Which pressure brings YScO3 (R-3c) to the desired mean nearest-neighbour distance

At which pressure does the mean nearest-neighbour distance of YScO3 (R-3c) reach 2.025 Å, within 0.001 Å? To answer this I ran calculations with MACE-MPA-0 in MACE. Please keep in mind that the runs are restricted to 0, 2.5, 5 and 10 GPa.

At 10 GPa, the first calculation gave 2.009 Å. With the result too low, I relied on the fact that pressure usually brings the atoms closer together. That points towards 5 GPa, which gave 2.021 Å.

A linear estimate based on the last two runs gives about 3.3 GPa, so I took the nearest available setting, 2.5 GPa. It gave 2.027 Å. The target of 2.025 Å falls between the results for the neighbouring settings 2.5 GPa and 5 GPa. Since neither result is within the tolerance, no setting qualifies. The best available is 2.5 GPa, with 2.027 Å, and a linear estimate between the two results gives about 3.3 GPa.